At which thickness of a hydrogen-capped film with (100) faces does the ionisation energy of GeSn (Pmma) reach 4.358 eV, within 0.020 eV? We answer this with PBEsol calculations in GPAW 26.7.0. No setting other than 4.3, 6.5, 8.6 and 10.8 Å can be sampled.

Starting from 6.5 Å, the calculation gives 4.565 eV. The value is too high. To learn which way to move, a second run at 10.8 Å is made, giving 4.363 eV. The result is close enough to the target of 4.358 eV, so no further runs are needed.